### Matching a wanted degree of spin polarisation near the Fermi level within crystals that contain aluminium

optB88-vdW calculations in VASP 6.6.1, one candidate at a time, seek a degree of spin polarisation near the Fermi level of 99 % (within 3 %) among 10 crystals that contain aluminium. Before these calculations, each structure was relaxed with PBEsol. The mean atomic mass of each candidate is already known:

| candidate | mean atomic mass (u) |
|---|---|
| AlCo2Cu2 (Imm2) | 54.39 |
| Mn3AlN (Pm-3m) | 41.16 |
| AlCo4Ge3 (R3) | 60.08 |
| YTiAl2O6 (P4/mmm) | 28.67 |
| VAlN2 (P-4m2) | 26.48 |
| AlRuN2 (P-4m2) | 39.02 |
| Li2AlNiO4 (C2/m) | 20.44 |
| Mn4AlGaC2 (P-6m2) | 42.56 |
| MnAlGe (P4/nmm) | 51.52 |
| MnAl2Co (P4/mmm) | 41.96 |

For crystals that contain aluminium, earlier results link a higher mean atomic mass mostly to a lower degree of spin polarisation near the Fermi level. The search uses this to choose candidates.

The search starts with VAlN2, whose degree of spin polarisation near the Fermi level comes out as 51 %.

Too low. Next is Li2AlNiO4, whose mean atomic mass is lower at 20.44 u, giving 100 %.

With the result inside the tolerance of the target, this crystal is the one sought. The search took two runs.